At what strain along [001] under uniaxial stress does VSi (Amm2) have a uniaxial stress of 1.1 GPa, within 0.1 GPa? PBEsol runs in Quantum ESPRESSO are used to find out. The available settings are -1, -0.5, +0.5 and +1 %, and nothing in between can be run.

Starting at +0.5 % yields 0.5 GPa. So far the result is too low, and more stretching needs more tensile stress. That points to +1 %, which gives 1.1 GPa. This lies within the tolerance. Done in two runs.